# AlCo (CsCl type): solving for the biaxial strain in the (001) plane at a given maximum zone-centre phonon frequency without LO shift

Question: at which biaxial strain in the (001) plane does the maximum zone-centre phonon frequency without LO shift of AlCo (CsCl type) reach 330.84 cm⁻¹, within 0.70 cm⁻¹? We answer it with calculations using PBE in VASP 6.6.1. The available settings are -1, -0.5, 0, +0.5 and +1 %. There are no runs at any other setting.

We start at 0 %. That gives 327.41 cm⁻¹. -1 % next, since the result is too low and a single run shows no direction. It gives 334.77 cm⁻¹. A linear estimate from the last two runs gives about -0.47 %. The closest available setting is -0.5 %, and it gives 331.23 cm⁻¹. This lies within the tolerance of the target, and the search is done.